Search among 12 crystals that contain aluminium for a minimum direct gap of 0.95 eV, tolerance 0.20 eV. Each candidate run separately with r2SCAN+D4 in VASP. Before these runs, all structures were relaxed with PBEsol. Mean atomic mass is already known for every candidate. Listed below.

| candidate | structure | mean atomic mass (u) |
|---|---|---|
| AlGa2BN4 | P-42m | 29 |
| Al2GaInSb4 | Pmm2 | 91 |
| Al2Te3 | R-3c | 87 |
| AlBN2 | R3m | 16 |
| GaAlN2 | P3m1 | 31 |
| Al4C3 | R-3m | 21 |
| AlGaO3 | R3c | 29 |
| Al5As4P | I-4 | 47 |
| GaAlAs2 | R3m | 62 |
| CsAlSiO4 | Pna2_1 | 36 |
| KAl2TlF8 | Cmmm | 37 |
| Al5GaN6 | P3m1 | 24 |

Among crystals that contain aluminium, earlier results link a higher mean atomic mass to a smaller minimum direct gap in most cases. The choice follows this.

First calculation, AlBN2: 4.53 eV. The value is too high. With a higher mean atomic mass of 62 u, GaAlAs2 is next and gives 1.47 eV. Too high. Next comes Al2Te3, whose mean atomic mass is higher at 87 u. Its result is 0.82 eV. That matches the target of 0.95 eV. This is the crystal we looked for.